# Finding the pressure that gives Sc2AlIn3N6 (P1) the wanted lattice parameter b

Here's a search for the pressure at which Sc2AlIn3N6 (P1) has a lattice parameter b of 5.93 Å (tolerance 0.01 Å). All runs are SevenNet-0, done in SevenNet. Runs are limited to 0, 2.5, 5 and 7.5 GPa, and no other settings are available.

I started at 5 GPa and got 5.95 Å.

The current value is too high, and pressure usually shortens the lattice parameters. That makes 7.5 GPa the sensible next step. It gave 5.92 Å.

That sits within the tolerance of the target, so no further runs are needed. Total: two runs.

For exactly 5.93 Å, interpolation between runs gives a setting of about 6.67 GPa.